For Hf2TiCN2 (Imm2), the question is at which biaxial strain in the (001) plane the mean nearest-neighbour distance reaches 2.216 Å, within 0.001 Å. Calculations with r2SCAN in VASP answer it one run at a time. It helps to keep in mind that the calculations cover just 0, +0.75, +1.5 and +2.25 %, and nothing beyond these settings.

At 0 %, the starting point, the result is 2.209 Å.

With the current result too low, physics offers a clear hint: stretching a crystal usually moves its atoms apart. Following that hint, the search moves to +0.75 %, which gives 2.216 Å.

This is close enough to the target of 2.216 Å, so the search stops after two runs.